The question is which pressure gives ScGe3BiTe6 (R3m) a density of 6.880 g/cm³, with a tolerance of 0.040 g/cm³. LDA calculations in SIESTA 5.4.2 settle it. Runs are restricted to 0, 2, 4 and 6 GPa, and the search is confined to these settings.

First, 0 GPa: the run gives 6.603 g/cm³.

It is known that pressure raises the density. Because the current value is too low, the next run used 4 GPa and obtained 7.116 g/cm³.

A linear estimate puts the target at roughly 2.2 GPa, so the next run is at 2 GPa, the closest setting. It gives 6.882 g/cm³.

That result is within the tolerance, and the search stops after three runs.

Taken together, the runs form the sequence shown in the table below, from first to last.

```
pressure (GPa)  density (g/cm³)
0                         6.603
4                         7.116
2                         6.882
```